Target: an in-plane stress of 4.2 GPa for Ga3NO3 (P6_3/m), with a tolerance of 0.5 GPa. The setting to vary is the biaxial strain in the (10-10) plane, and the calculations use PET-MAD-S 1.6 in UPET. We can only run the calculations at -2.4, -1.2, +1.2 and +2.4 %.

At -1.2 %, the first result is -2.6 GPa. The current value is too low. From physics, more stretching needs more tensile stress. That points us to +1.2 %, and the run gives 2.5 GPa. From the last two runs, a linear estimate points to +2.0 %. Rounding to the nearest available setting, we run at +2.4 % and obtain 5.1 GPa. Between the neighbouring settings +1.2 % and +2.4 % lies the target of 4.2 GPa, and neither result is within the tolerance. The nearest is +2.4 %, at 5.1 GPa. Linear interpolation between the two results places the target at roughly +2.0 %.